**Search among crystals of space group Cmcm that contain silicon for a specified volume per atom**

For 13 crystals of space group Cmcm that contain silicon, the volume per atom is computed one by one with PBE+U using VASP 6.6.1, until a value of 22.29 Å³ within 0.40 Å³ is found.

Known values of the mean atomic mass are given for all candidates in the following table.

<table>
<tr><th>candidate</th><th>mean atomic mass (u)</th></tr>
<tr><td>Eu2LuRh2Si3</td><td>96</td></tr>
<tr><td>EuFe6Si2Ge4</td><td>64</td></tr>
<tr><td>Gd3Pd2Si3</td><td>96</td></tr>
<tr><td>Gd2ErFeSi3</td><td>89</td></tr>
<tr><td>GdFe6SiGe5</td><td>68</td></tr>
<tr><td>Gd5SiGe2</td><td>120</td></tr>
<tr><td>Li2LaGdSi3</td><td>56</td></tr>
<tr><td>EuRe2SiC</td><td>113</td></tr>
<tr><td>VCuSiO4</td><td>30</td></tr>
<tr><td>Eu2ErSi4</td><td>83</td></tr>
<tr><td>Li2Gd2Si3</td><td>59</td></tr>
<tr><td>KCr3Si2O9</td><td>26</td></tr>
<tr><td>Gd2Mo4Si3C3</td><td>68</td></tr>
</table>

The choice is guided by earlier results for crystals of space group Cmcm that contain silicon, in which the volume per atom is mostly larger where the mean atomic mass is higher. A first calculation is made for Li2Gd2Si3, giving 18.85 Å³. Too low a value calls for a higher mean atomic mass, and Eu2ErSi4, with 83 u, is calculated next, yielding 22.16 Å³. This crystal is accordingly taken as the one that was looked for, and no further crystals are examined.